Among 13 crystals of space group Cm that contain antimony, I am looking for one with a Young's modulus of 65.8 GPa, within 2.0 GPa. I calculate the Young's modulus one candidate at a time with PET-MAD-S 1.6+D3(BJ) in UPET 0.3.1.

I start from earlier calculations, which give the mean nearest-neighbour distance for every candidate:

| candidate | mean nearest-neighbour distance (Å) |
|---|---|
| BiSb3Te4Se2 | 2.964 |
| Sb4TeSe5 | 2.842 |
| GaInSb2 | 2.696 |
| In2BiSbTe6 | 2.963 |
| BiSb3Te5Se | 2.939 |
| Al6Sb3AsP2 | 2.460 |
| Ga3In3Sb2P4 | 2.448 |
| BiSb3Te3Se3 | 2.859 |
| AlGa4Sb3AsP | 2.493 |
| GaIn5Sb4P2 | 2.613 |
| Sb4Te4SeS | 2.879 |
| Al3SbAsP | 2.433 |
| Ga2InSb3 | 2.669 |

To choose the next candidate, I relied on earlier results for crystals of space group Cm that contain antimony: in these, a larger mean nearest-neighbour distance mostly comes with a lower Young's modulus.

1. The first calculation, for Al3SbAsP, gives 93.4 GPa.
2. The value is above the target. I therefore chose GaInSb2, with its larger mean nearest-neighbour distance of 2.696 Å, and got 62.0 GPa.
3. From a linear estimate over the last two runs, the mean nearest-neighbour distance should be about 2.664 Å. The closest remaining candidate is Ga2InSb3 at 2.669 Å, which gives 67.1 GPa.

This crystal is the one that matches the target of 65.8 GPa, so the search is complete.